This search aimed to find, among 14 crystals that contain sulfur, one whose minimum direct gap came within 0.100 eV of 0.475 eV. Each candidate was calculated in turn with PBEsol+D3 using SIESTA.

The table below gives the mean atomic mass of every candidate, which was known beforehand.

| candidate | structure | mean atomic mass (u) |
|---|---|---|
| MgCdS2 | R3m | 50.2 |
| SnS2 | P6_3mc | 60.9 |
| CdS | wurtzite | 72.2 |
| Zn3SeS2 | I-4m2 | 56.5 |
| Li6HS2I | C2 | 23.4 |
| Li2S | Pnma | 15.3 |
| CdHgSeS | P3m1 | 106.0 |
| Zn3CdSe2S2 | Cmm2 | 66.3 |
| Al4Se3S | R3m | 47.1 |
| In4TeSe2S | P3m1 | 97.1 |
| Li2S | antifluorite | 15.3 |
| Zn6Te3SeS2 | P31m | 76.5 |
| AlGaCu2S4 | I-4 | 44.0 |
| KAg2PS4 | I-42m | 51.8 |

In selecting candidates, I relied on the trend found earlier for crystals that contain sulfur: those with a higher mean atomic mass mostly showed a smaller minimum direct gap. The search began with Li2S (Pnma), which gave 3.913 eV. The value exceeded the target, and Zn6Te3SeS2, whose mean atomic mass of 76.5 u was higher, was calculated next. It gave 0.425 eV. This was the crystal that had been sought, and the search ended there.